The question is which of 15 crystals that contain tellurium has a density within 0.200 g/cm³ of 7.308 g/cm³. vdW-DF-cx calculations in SIESTA are done for one candidate at a time. The mean atomic mass of each candidate is already known and is listed below.

| candidate | mean atomic mass (u) |
|---|---|
| CdHg4Te5 (Imm2) | 155.28 |
| MgTe (rock salt) | 75.95 |
| BiSbTe (P3m1) | 152.78 |
| TaNbTe3S (P3m1) | 114.79 |
| In2CdTe4 (I-4) | 121.78 |
| InTe (C2/m) | 121.21 |
| Mg2Cd3Hg3Te8 (P222) | 125.53 |
| SnTeSe (P6_3mc) | 108.43 |
| Mg4Te3Se (P3m1) | 69.87 |
| MnBi2Te4 (R-3m) | 140.47 |
| TaNb3TeS7 (Cm) | 67.64 |
| ZnCdTe2 (P3m1) | 108.25 |
| Rb2TeCl6 (Fm-3m) | 56.80 |
| GaSb3Te4Se2 (Cm) | 110.33 |
| PdTe2 (Pbca) | 120.54 |

For crystals that contain tellurium, earlier results indicate that the density is mostly higher when the mean atomic mass is higher. This rule guided the next choice.

Starting with Rb2TeCl6, the calculated density is 3.164 g/cm³.

The value is below the target, and BiSbTe, with a higher mean atomic mass of 152.78 u, is tried next. It gives 7.567 g/cm³.

A straight line through the last two results puts the target at a mean atomic mass of about 147.13 u. Of the candidates left, MnBi2Te4 comes nearest, with 140.47 u, and it gives 7.359 g/cm³.

Since the result agrees with 7.308 g/cm³, this crystal is the one that was looked for.